A crystal with the target minimum direct gap among crystals of space group Pmc2_1

I looked for a crystal among 14 crystals of space group Pmc2_1 with a minimum direct gap of 2.35 eV, within 0.10 eV, calculating the minimum direct gap for one candidate at a time with HSE06@PBE in GPAW 26.7.0. I took the geometries from a prior relaxation with PBEsol. The table below gives the known mean atomic mass for every candidate.

```json
[
  {"candidate": "MgZnO2", "mean atomic mass (u)": 30},
  {"candidate": "GaAlP2", "mean atomic mass (u)": 40},
  {"candidate": "NbGaO4", "mean atomic mass (u)": 38},
  {"candidate": "GaAlN2", "mean atomic mass (u)": 31},
  {"candidate": "InAlSb2", "mean atomic mass (u)": 96},
  {"candidate": "GeSnSeS", "mean atomic mass (u)": 76},
  {"candidate": "AlSbN2", "mean atomic mass (u)": 44},
  {"candidate": "AlGaPN", "mean atomic mass (u)": 35},
  {"candidate": "ZrSiO4", "mean atomic mass (u)": 31},
  {"candidate": "YGaN2", "mean atomic mass (u)": 47},
  {"candidate": "InAlN2", "mean atomic mass (u)": 42},
  {"candidate": "GaInN2", "mean atomic mass (u)": 53},
  {"candidate": "Pb2TeSe", "mean atomic mass (u)": 155},
  {"candidate": "Cd2TeSe", "mean atomic mass (u)": 108}
]
```

In earlier results for crystals of space group Pmc2_1, the ones whose mean atomic mass is higher mostly have a minimum direct gap that is smaller. This trend, which I apply only within crystals of space group Pmc2_1, guided the choice. The first candidate is GaAlN2, whose minimum direct gap comes out as 4.36 eV. Since the result exceeds the target, the next candidate has a higher mean atomic mass. I took GeSnSeS (76 u) and obtained 1.37 eV. The last two results, joined by a straight line, point to a mean atomic mass of about 61 u. Among those left, GaInN2 is closest, at 53 u. It yields 1.58 eV. To raise the result, I turned to NbGaO4, which has a lower mean atomic mass of 38 u. Its result is 4.36 eV. Drawing a straight line through the two most recent results gives a mean atomic mass of roughly 49 u. I therefore calculated YGaN2 (47 u), the nearest candidate left, and obtained 2.34 eV. That is within the tolerance of the target, and I stopped the search at this crystal.